Matching a target work function within films that contain copper

Search among 11 films that contain copper for a work function of 4.19 eV within 0.06 eV, calculating one candidate at a time with PBEsol in VASP 6.6.1.

Earlier calculations give the mean nearest-neighbour distance of each candidate:

| candidate | crystal structure | film | mean nearest-neighbour distance (Å) |
|---|---|---|---|
| CrCuSe2(11-20) | R3m | 3.7 Å | 2.35 |
| CuSn(001) | – | 7 Å, Sn at the surface | 2.53 |
| BaCu2BiAs(101) | – | 8 Å, Bi at the surface | 2.62 |
| MgAl2Cu(001) | Cmcm | 3.6 Å | 2.52 |
| Ti2AlCu(001) | P2_1/m | 7.5 Å | 2.61 |
| TlCu2Se2(101) | I4/mmm | 7.3 Å | 2.51 |
| ZnCuSe2(11-20) | R3m | 5.8 Å | 2.34 |
| MgCuSn(110) | half-Heusler | 10.9 Å | 2.63 |
| Al4CuPt(110) | Cmme | 8.9 Å | 2.50 |
| NiCu(001) | C2/m | 8.5 Å | 2.43 |
| YCu(110) | CsCl type | 12.1 Å | 2.85 |

In earlier results for films that contain copper, the work function is mostly smaller when the mean nearest-neighbour distance is larger. This is used to pick candidates.

1. Run 1 is CuSn(001), with work function at 3.79 eV.
2. That is too low, so the next candidate has a smaller mean nearest-neighbour distance: NiCu(001), with 2.43 Å. It gives 4.73 eV.
3. Linear estimate from the last two results: mean nearest-neighbour distance about 2.49 Å. Closest remaining is Al4CuPt(110), at 2.50 Å, giving 4.53 eV.
4. The result is too high, so MgAl2Cu(001) follows, its mean nearest-neighbour distance larger at 2.52 Å. Result 4.16 eV.

That meets the target. The search ends with this crystal after four runs.